# Dependence of the volume per atom of InAs (zinc blende) on strain along [111] under uniaxial stress

For InAs (zinc blende), we seek the strain along [111] under uniaxial stress at which the volume per atom comes to 28.12 Å³ within 0.02 Å³, using PET-MAD-S 1.6+D3(BJ) calculations in UPET. Calculations are available only at -1, 0, +1 and +2 %, so the answer must be chosen from these settings.

At +2 %, the starting point, the result is 28.27 Å³. The value so far is too high. Since stretching a crystal usually gives it more volume, the next run uses 0 %, which gives 27.99 Å³. A linear estimate places the target at about +0.9 %. At +1 %, the nearest available setting, the result is 28.13 Å³. This agrees with the target of 28.12 Å³ within the tolerance, so the search ends after three runs.